## Finding the biaxial strain in the (0001) plane at which Ge3Sn (P3m1) reaches a target density

For Ge3Sn (P3m1), I determine with PET-OMat-S calculations in UPET the biaxial strain in the (0001) plane at which the density comes to 5.10 g/cm³ within 0.01 g/cm³. Calculations were feasible at -0.8, 0, +0.8 and +1.6 % and at no other setting.

I start at 0 % and obtain 5.16 g/cm³.
At this point my result was too high. It is known that stretching a crystal usually lowers its density, so the next setting I chose was +0.8 %, and it yielded 5.09 g/cm³.
This matches the target of 5.10 g/cm³ within the tolerance, so I stopped the search after two runs.